### A search of crystals that contain indium for a target elastic constant C12

The task is to find, among 9 crystals that contain indium, a crystal whose elastic constant C12 is 32.2 GPa, allowing a deviation of 3.0 GPa. We calculate the candidates one after another with HSE06 in the unnamed code. The following table gives the formation energy for every candidate. These values were obtained in earlier calculations.

\begin{tabular}{lrr}
\hline
candidate & structure & formation energy (eV/atom) \\
\hline
In2Pd & antifluorite & -0.54 \\
InAuPd2 & P4/mmm & -0.59 \\
In2Ni & P4/mmm & -0.16 \\
GaIn3Sb2P2 & R3m & -0.25 \\
InMo3 & P4/mmm & 0.27 \\
In4CoPd & P4/mmm & -0.12 \\
InNi2Au & P4/mmm & -0.12 \\
KInSe2 & R-3m & -0.97 \\
In2Co & P4/mmm & 0.20 \\
\hline
\end{tabular}

For crystals that contain indium, earlier results suggest a simple rule: where the formation energy is higher, the elastic constant C12 is mostly higher as well. We let this rule guide the search.

To begin with, we calculate In2Co and find an elastic constant C12 of 43.0 GPa.

The result lies above the target. We therefore turn to In4CoPd, which has a lower formation energy of −0.12 eV/atom, and obtain 69.0 GPa.

Contrary to the rule of thumb, In4CoPd moves the result away from the target. We should keep in mind that other factors besides the formation energy play a part. Since the value is too high, the next candidate should have a lower formation energy. We take In2Pd (−0.54 eV/atom) and find 68.6 GPa.

This is too high, so we next choose a crystal with a lower formation energy: KInSe2, whose formation energy is −0.97 eV/atom. It gives 32.8 GPa.

This crystal meets the target within the tolerance, which concludes the search.